## Finding the strain along [110] under uniaxial stress that gives TiNbN2 (P4/mmm) a target uniaxial stress

The task is to find the strain along [110] under uniaxial stress that gives TiNbN2 (P4/mmm) a uniaxial stress of -6.723 GPa, to within 0.600 GPa. The runs use PBE in VASP 6.6.1. Calculations are available only at the following settings: -1, -0.5, +0.5 and +1 %.

The first run, at -0.5 %, gives -3.119 GPa. The value so far is too high. Since more stretching needs more tensile stress, the next run moves to -1 %, which gives -6.400 GPa. The result is close enough to the target of -6.723 GPa, and the search stops here.